To find the share of Ca replaced by Sr that brings the lattice parameter a of CaMg2 (P6_3/mmc) to 6.411 Å (within 0.010 Å), I ran a series of MACE-MPA-0 calculations in MACE 0.3.16. Runs are only possible at 0, 25, 50, 75 and 100 %, so I'll stick to those.

At 25 % the first calculation gives 6.288 Å. The value is below the target, and with a single point I can't tell the direction, so I tried 50 % next, which gives 6.344 Å. A linear estimate from the last two runs gives roughly 80 %, so the next run was at 75 %, the closest I can do, with 6.404 Å. This is close enough to 6.411 Å, so no further runs were needed.